Searching crystals that contain tin for a target Fermi velocity

Target: Fermi velocity of 11.801 ×10⁵ m/s ± 0.300 ×10⁵ m/s among 14 crystals that contain tin. Candidates are calculated one by one with TPSS in VASP. Before the calculations, each structure was relaxed using PBE.

Each candidate's mean atomic mass is known in advance, as follows:

```
candidate  structure  mean atomic mass (u)
GeSnPbC         Pmm2                102.64
InAuSn          P3m1                143.50
SiSn2C           R3m                 69.38
Ni2CuSn      Heusler                 74.91
SnGeSiC         Pmm2                 57.86
SiSn2Pb          R3m                118.18
SnPb           I-4m2                162.95
InAgSn          P3m1                113.80
VNi2Sn       Heusler                 71.76
AlCoRuSn        P4mm                 76.42
ZnSnTe2         R-3m                109.82
MnNi2Sn      Heusler                 72.76
NiSnPF        P4/mmm                 56.84
LiNi2Sn      Heusler                 60.76
```

Among crystals that contain tin, a higher mean atomic mass has mostly gone with a higher Fermi velocity in earlier results. The search uses this to pick candidates. InAgSn is calculated first and gives 9.711 ×10⁵ m/s. Too low. InAuSn, whose mean atomic mass is 143.50 u, is higher in mean atomic mass and gives 10.560 ×10⁵ m/s. To bring the value up, SnPb is chosen for its higher mean atomic mass (162.95 u). Result: 11.732 ×10⁵ m/s. That is within the tolerance around the target of 11.801 ×10⁵ m/s, so this crystal is the answer. The search took three runs.